Problem: find the biaxial strain in the (100) plane at which the mean nearest-neighbour distance of TaNb2Ru3 (P4/mmm) reaches 2.7242 Å within 0.0007 Å. The mean nearest-neighbour distance is calculated with SevenNet-0 in SevenNet. Runs can be performed at -3.6, -2.4, -1.2 and 0 %, and at no other setting.

At -1.2 % the calculation yields 2.7269 Å.

Since the result lies above the target and one run fixes no direction, a further run is made at -2.4 %. It yields 2.7308 Å.

The linear estimate based on the last two runs is -0.4 %. At 0 %, the nearest setting available, the result is 2.7244 Å.

The deviation from 2.7242 Å is within the tolerance. The search is complete after three runs.

The runs are summarized in the following table, in chronological order.

| strain (%) | mean nearest-neighbour distance (Å) |
|---|---|
| -1.2 | 2.7269 |
| -2.4 | 2.7308 |
| 0 | 2.7244 |